**On finding a specified defect formation energy among point defects in crystals that contain titanium**

This section searches 13 point defects in crystals that contain titanium for a defect formation energy of 1.3 eV within 0.2 eV, calculating one candidate at a time with PBE in VASP. The following table lists the candidates together with their outward shift of the neighbours, taken from earlier calculations.

```
candidate   crystal structure                                                                                               defect  mean outward shift of neighbours (Å)
ZrTiN                  Pmn2_1                                                                         Ti vacancy, cell of 23 atoms                                 0.077
ZrHfTiN3                 P3m1                                                                         Hf vacancy, cell of 23 atoms                                 0.096
Ti2N                 P4_2/mnm                                                                          N vacancy, cell of 23 atoms                                 0.028
HfTiSi4                  Amm2  Si vacancy (next to 2 Hf, 6 Si and 2 Ti), −2.4% biaxial strain in the (010) plane, cell of 29 atoms                                -0.025
Zr2HfTiN4                 R3m                                                           Zr vacancy (site 1 of 2), cell of 31 atoms                                 0.071
BaSrTi2O6                Imm2                                                            O vacancy (site 2 of 3), cell of 29 atoms                                 0.079
ZrTiC2                   R-3m                                                                  Ti-on-Zr antisite, cell of 28 atoms                                -0.060
TiMoC2                   R-3m                                                                          C vacancy, cell of 27 atoms                                 0.120
SrTiO3       cubic perovskite                                                                         Ti vacancy, cell of 39 atoms                                 0.093
TiSi2                    Fddd                                                                  Si-on-Ti antisite, cell of 36 atoms                                 0.060
ZrTi3Si3Ge                 Pm                                                                  Ti-on-Zr antisite, cell of 32 atoms                                -0.049
Hf2TiWSi8                C222                                      Si vacancy (next to 3 Hf, 9 Si, 1 Ti and 1 W), cell of 23 atoms                                -0.031
Ti2MnNiO6                  R3                                                           Ti vacancy (3-fold site), cell of 39 atoms                                 0.263
```

In earlier results for point defects in crystals that contain titanium, the outward shift of the neighbours and the defect formation energy mostly rise together, a larger outward shift of the neighbours corresponding to a higher defect formation energy. This trend directs the search.

For the Ti-on-Zr antisite in ZrTi3Si3Ge, the first candidate, the calculation gives 0.3 eV. The result falls short of the target. The next candidate is therefore the Si vacancy in HfTiSi4, whose outward shift of the neighbours is larger at -0.025 Å. Its result is 1.2 eV. The crystal thus meets the target of 1.3 eV, and no further candidate is examined.